Aim: find the share of Ga replaced by Al at which GaIn2P3 (Cm) has a density of 4.61 g/cm³, within 0.03 g/cm³. Calculations with PBEsol in VASP 6.6.1. Available settings for the runs: 0, 25, 50, 75 and 100 %. No other values can be run.

First run at 25 %: 4.49 g/cm³. Result too low, direction unknown from one point. Run at 75 % gives 4.23 g/cm³. From a linear estimate through the last two points, the target lies at about 2 %. The nearest setting available is 0 %, which gives 4.62 g/cm³. That meets the target 4.61 g/cm³ within tolerance. Search stopped after three runs.